The aim here is to find the strain along [001] under uniaxial stress at which TaNbSi2 (Pmm2) has a volume per atom of 15.42 Å³, within 0.01 Å³. The volume per atom was calculated with PBEsol in Quantum ESPRESSO. Only the settings -3, -2, -1 and 0 % are accessible in these calculations.

We started at −1 %, which gives 15.56 Å³.

Our value is too high. We know that stretching a crystal usually gives it more volume, so the next setting to try is −2 %, and it yields 15.49 Å³.

Fitting a straight line to the last two points gives an estimate of about −3.0 %. The next run is at the nearest available setting, −3 %, and gives 15.42 Å³.

The result falls within the tolerance, which completes the search after three runs.